The goal is a mean nearest-neighbour distance of 2.732 Å for Cd2TeSe (P-4m2), within 0.001 Å. We look for the biaxial strain in the (001) plane that gives it. The runs use PET-MAD-S 1.6 in UPET. The catch is that runs exist for 0, +1, +2 and +3 % and for nothing in between.

The first run is at 0 %. It gives 2.720 Å.

The value came out too low. What we know is that stretching a crystal usually moves its atoms apart. So +2 % is the sensible next step. It gives 2.732 Å. That is close enough to the target. The search took two runs.